Calculations with r2SCAN+D3(BJ)-ATM in the unnamed code are used to establish the thickness of a film with (001) faces that gives BeAu (P2_13) a density of states near the Fermi level of 0.201 states/eV per atom, to within 0.008 states/eV per atom. Runs are limited to the following settings: 4.7, 7, 9.3 and 11.6 Å.

The search is begun at 9.3 Å, where 0.250 states/eV per atom is found.

This is too high. Since one run does not show which direction to take, a second run is made at 7 Å, giving 0.285 states/eV per atom.

The change moved the value away from the target. A run on the other side, at 11.6 Å, gives 0.197 states/eV per atom.

Agreement with the target within the tolerance is reached, and the search is closed, three runs having been made.